## Determination of the biaxial strain in the (10-10) plane that sets the minimum direct gap of Se (P3_221)

This search looks for the biaxial strain in the (10-10) plane that gives Se (P3_221) a minimum direct gap of 0.62 eV, allowing 0.01 eV. All runs are done in GPAW with PBE+D3(BJ). Runs are possible only at the following settings: -1.6, -0.8, 0, +0.8 and +1.6 %.

Run 1 is made at 0 %. Result: 0.48 eV. This is below the target. One run does not show which direction raises the value, so a second run is made at -1.6 %. It gives 0.62 eV. The target is met at -1.6 %, with 0.62 eV, after two runs.